Calculations with PBE in ABINIT 10.8.3 are used to determine the biaxial strain in the (111) plane at which Rb2ScAgBr6 (Fm-3m) reaches a band gap of 2.734 eV, allowing a deviation of 0.004 eV. Calculations are available only at 0, +1.5, +3 and +4.5 %, so the answer can be given only in terms of these settings.

The first run, at 0 %, gives 2.756 eV. With the first run at one end of the range producing a value that was too high, only settings lying on one side were left to examine. Of these, +3 % came next, and the result was 2.706 eV. A straight line through the last two runs reaches the target at about +1.3 %. The nearest available setting is +1.5 %, which gives 2.733 eV. No further calculation is required, as this result already lies within the tolerance.